**Screening crystals of space group P3m1 by lattice parameter a**

Which of 13 crystals of space group P3m1 has a lattice parameter a of 4.07 Å, within 0.05 Å? Each candidate is calculated in turn. The calculations use LDA in Quantum ESPRESSO. The mean atomic mass needs no calculation here. The known values are listed below.

\begin{tabular}{lr}
\hline
candidate & mean atomic mass (u) \\
\hline
InCuPd & 94.93 \\
ZnCdHg2Te2S2 & 112.29 \\
Ge7Sn & 78.39 \\
ZrHfTiO6 & 45.95 \\
Al3P2N & 26.15 \\
Mo2SeS3 & 61.18 \\
GaAlAs2 & 61.64 \\
TaWSeS3 & 89.99 \\
AlInAsP & 61.92 \\
Si2GeSnC2 & 45.26 \\
HgPbSeS & 129.71 \\
CaZnHgTe3 & 114.81 \\
ScAl3N4 & 22.74 \\
\hline
\end{tabular}

Earlier results for crystals of space group P3m1 show a trend. Those with a higher mean atomic mass mostly have a larger lattice parameter a. This guides the choice. The rule applies only to crystals of space group P3m1.

The search starts with Al3P2N. The result is 3.58 Å. That is too low. The next candidate has a higher mean atomic mass. It is AlInAsP, with a mean atomic mass of 61.92 u. It gives 4.03 Å. This crystal is the one sought. The search ends.